The pressure that gives Al2Ga2InSb5 (Imm2) a chosen minimum direct gap

For Al2Ga2InSb5 (Imm2), the minimum direct gap depends on pressure. The aim is a value of 0.45 eV, within 0.01 eV. The calculations are done with PBEsol in VASP. The settings at which a calculation may be performed are restricted to 0, 2, 4 and 6 GPa.

The search begins at 0 GPa. There the value is 0.29 eV. The first run used a setting at one end of the range. Its result was too low. Only settings on one side remain. The next run uses 4 GPa. It gives 0.54 eV. A straight line through the last two runs reaches the target at about 2.6 GPa. The nearest available setting is 2 GPa. It gives 0.45 eV. This is within the tolerance. The search ends here.